This section looks for the biaxial strain in the (0001) plane at which the volume per atom of BiFeO3 (R3c) comes to 12.07 Å³ (to within 0.02 Å³). The calculations use SCAN+rVV10 in VASP 6.6.1. The choice of settings is limited to -3, -2, -1 and 0 %, and no further values can be calculated.

At -3 %, the starting point, the result is 11.80 Å³.
The current value is too low. It is known that stretching a crystal usually gives it more volume, so the appropriate next step is -1 %, for which the value is 12.07 Å³.
This is within the tolerance of the target, and the search is complete.